## Search among crystals of space group P-42m for a crystal with a specified mean nearest-neighbour distance

From 11 crystals of space group P-42m, a crystal with a mean nearest-neighbour distance of 2.7050 Å, within 0.0300 Å, was sought. Each candidate was calculated individually with PBEsol in GPAW.

The search was guided by the known mean atomic mass of each candidate, given in the table below.

| candidate | mean atomic mass (u) |
|---|---|
| Mg2CdCu3Sb4 | 84 |
| SiGeSn2Te8 | 113 |
| Mg3Cd3P4 | 53 |
| Si5SnC2 | 35 |
| Zr2HfTiO8 | 45 |
| SrLiAlIn2P4 | 53 |
| TaCu2AgSe4 | 91 |
| AlGa6InN8 | 42 |
| In4AsPN2 | 74 |
| Mn3PtF8 | 43 |
| Si6GeSn | 45 |

For crystals of space group P-42m, previous results indicated that a higher mean atomic mass was mostly accompanied by a larger mean nearest-neighbour distance. This trend was used to choose the next candidate.

1. For AlGa6InN8, the first crystal calculated, the result was 1.9613 Å.
2. The result was too low, so a crystal with a higher mean atomic mass was chosen next: SiGeSn2Te8, with a mean atomic mass of 113 u. It gave 2.6843 Å.

This crystal met the requirement, and the search ended after two runs.